Which of 10 crystals that contain sulfur has a density of 8.2 g/cm³, within 0.2 g/cm³? We calculate the density for one candidate at a time. Each run uses PBE+D3(BJ) in GPAW 26.7.0. The mean atomic mass is already known for each candidate. The table lists it.

```
candidate  structure  mean atomic mass (u)
NbWSn2S8          Cm                    64
SiSeS           Ima2                    46
W4SeS7            Pm                    87
SiSn3S8         C2/m                    53
GeSnS4          P3m1                    53
ReMoSe2S2         Pm                    84
TiSnS4         P-3m1                    49
ZrReS4         P-6m2                    68
Ta2Se3S           Pm                   105
PtWS4           P2/m                    85
```

For crystals that contain sulfur, earlier results link two properties. A higher mean atomic mass mostly comes with a higher density. We pick candidates with this in mind.

The first calculation is for ZrReS4. It gives 5.8 g/cm³. This is too low. So we pick a crystal with a higher mean atomic mass: PtWS4, with 85 u. It gives 7.7 g/cm³. By a straight line through the last two results, we need a mean atomic mass of about 89 u. W4SeS7 has 87 u, the nearest value left. Its result is 8.1 g/cm³. This crystal meets the tolerance. The search ends after three runs.